Searching crystals of three elements for a given density

I look among 13 crystals of three elements for one with a density of 5.4 g/cm³, within 0.2 g/cm³. Each candidate is calculated separately with LDA in CP2K.

Below is the mean atomic mass of all candidates, known before the search.

<table>
<tr><th>candidate</th><th>mean atomic mass (u)</th></tr>
<tr><td>YIO (P4/nmm)</td><td>77.27</td></tr>
<tr><td>Si4GeC5 (I-4m2)</td><td>24.50</td></tr>
<tr><td>La2GeI2 (C2/m)</td><td>120.85</td></tr>
<tr><td>Cd3SiTe (Pmmm)</td><td>98.58</td></tr>
<tr><td>Al3SbAs2 (Imm2)</td><td>58.76</td></tr>
<tr><td>Hg3Te2Se (I-4m2)</td><td>155.99</td></tr>
<tr><td>Tl3BiSe3 (R3m)</td><td>151.29</td></tr>
<tr><td>Zn4SeS3 (Cm)</td><td>54.58</td></tr>
<tr><td>MgZnO2 (Cmmm)</td><td>30.42</td></tr>
<tr><td>YScAs2 (P4/mmm)</td><td>70.93</td></tr>
<tr><td>ScAgI4 (P2/m)</td><td>110.07</td></tr>
<tr><td>Ti3AlC2 (P6_3/mmc)</td><td>32.43</td></tr>
<tr><td>AgHF2 (R-3m)</td><td>36.72</td></tr>
</table>

I choose the candidates using a trend from earlier results: among crystals of three elements, the density is mostly higher where the mean atomic mass is higher.

1. I start with Cd3SiTe. The calculation gives 6.8 g/cm³.
2. This is too high, so I take a crystal with a lower mean atomic mass next: Al3SbAs2, whose mean atomic mass is 58.76 u. It gives 4.0 g/cm³.
3. The last two results, joined by a straight line, point to a mean atomic mass of about 78.67 u. I pick YIO, the nearest remaining candidate with 77.27 u, which gives 5.8 g/cm³.
4. By a straight line through the two latest results, the target should lie at a mean atomic mass near 73.16 u. The remaining crystal closest to this is YScAs2 (70.93 u). Its result is 5.5 g/cm³.

This is the crystal I was looking for, so the search ends after four runs.